We search 12 crystals of space group Cmcm for a crystal whose longitudinal speed of sound is 2.4 km/s to within 0.1 km/s. Each candidate is calculated separately with PET-OMat-S, using UPET.

From earlier calculations we already know the mean nearest-neighbour distance of every candidate, as the following table shows.

| candidate | mean nearest-neighbour distance (Å) |
|---|---|
| Si3C | 1.94 |
| Li2NiAs2 | 2.53 |
| ThAl | 2.92 |
| CoRh | 2.45 |
| Na9Pb4 | 3.26 |
| FePd6Pt | 2.73 |
| K2AgBi | 3.24 |
| ScRe2SiC | 2.18 |
| NaPdSi2 | 2.57 |
| K4Sb3 | 3.31 |
| CoHSe2 | 2.07 |
| TaFeO4 | 1.88 |

Among crystals of space group Cmcm, a larger mean nearest-neighbour distance has mostly gone with a lower longitudinal speed of sound in earlier results. This guides which candidate to try next.

First, Li2NiAs2 is calculated, with a result of 4.4 km/s. This is too high, so we move to a crystal with a larger mean nearest-neighbour distance: K2AgBi, with 3.24 Å. It gives 2.4 km/s. The result is within the tolerance, so this is the crystal we were looking for.